The task is to find the pressure at which CrSi2 (P6_222) has a volume per atom of 11.768 Å³, to within 0.020 Å³. Each run uses optB88-vdW in CP2K 2026.2. Runs can only be done at 0, 1.5, 3 and 4.5 GPa. Nothing in between is available.

The search begins at 0 GPa, with a result of 12.005 Å³. We know that pressure lowers the volume per atom. With the value so far too high, the next setting to try is 3 GPa. It gives 11.813 Å³.

The last step went the right way but not far enough, so the next run is at 4.5 GPa. It gives 11.722 Å³. Settings 3 GPa and 4.5 GPa are neighbours, and their results enclose 11.768 Å³. Both miss the tolerance. The best available choice is 3 GPa, giving 11.813 Å³, while a straight line between the two results crosses the target at about 3.7 GPa.

The following table summarizes every run so far, in chronological order.

```
pressure (GPa)  volume per atom (Å³)
0                             12.005
3                             11.813
4.5                           11.722
```